I want the biaxial strain in the (11-20) plane at which Sr6Li2SbAsO12 (R-3) has a mean nearest-neighbour distance of 2.080 Å, to within 0.001 Å. The runs are r2SCAN calculations in the unnamed plane-wave code. The settings available to me are -1.6, -0.8, 0, +0.8 and +1.6 %, and no others.

First run at 0 %: 2.092 Å.

The value so far is too high. Since stretching a crystal usually moves its atoms apart, I moved to -1.6 %, which gives 2.080 Å. Close enough to 2.080 Å. I stop the search after two runs.